**Setting the density of HfNbP2 (P-6m2) by adjusting the strain along [1-100] under uniaxial stress**

The aim is to find the strain along [1-100] under uniaxial stress giving HfNbP2 (P-6m2) a density of 8.173 g/cm³, accurate to 0.005 g/cm³. Each run is a MACE-MPA-0 calculation in MACE. Any answer must be taken from the settings that can actually be run, which are -0.75, 0, +0.75 and +1.5 %.

The first run, at 0 %, gives 8.232 g/cm³. The current value is too high. It is known that stretching a crystal usually lowers its density, so +0.75 % is the sensible next step. The run at +0.75 % gives 8.205 g/cm³. From a straight line through the last two runs, the target should lie near +1.64 %. A run at +1.5 %, the nearest setting on offer, gives 8.175 g/cm³. This meets the target of 8.173 g/cm³ within the tolerance, so no further runs are needed.